This entry searches 10 crystals of three elements for a longitudinal speed of sound of 5.71 km/s, within 0.10 km/s. Each candidate is calculated in turn with MACE-MPA-0 in MACE.

The volumes per atom of the candidates come from earlier calculations. They are as follows.

```
candidate         volume per atom (Å³)
AlGa5N6 (P31m)                  11.521
Al2CoNi3 (P4mm)                 11.603
Sn5Te2Se3 (R-3m)                29.564
Ru6WMo (P-6m2)                  14.482
MnZnO2 (P3m1)                   13.236
KTe2O6 (Fd-3m)                  16.082
Au2PbO4 (I4_1/a)                14.601
HfAlNi6 (P4/mmm)                12.132
TiNbO4 (Pca2_1)                 11.930
BaPdO2 (P4/mmm)                 16.738
```

The choice is guided by earlier results for crystals of three elements. In these, a larger volume per atom mostly comes with a lower longitudinal speed of sound.

The first run is for MnZnO2. Its longitudinal speed of sound is 5.54 km/s. The value falls short. Moving to a smaller volume per atom, the next candidate is HfAlNi6 (12.132 Å³). It gives 5.56 km/s. Below the target. The search turns to AlGa5N6, whose volume per atom is 11.521 Å³, a smaller value. Its result is 7.31 km/s. Above the target. The search turns to TiNbO4, whose volume per atom is 11.930 Å³, a larger value. Its result is 7.03 km/s. This search ends with no crystal found. It used four runs. The wanted volume per atom is expected between 11.930 Å³ and 12.132 Å³, based on the results and the search rule. The candidates not yet computed all fall outside that range. The best result is 5.56 km/s, obtained for HfAlNi6.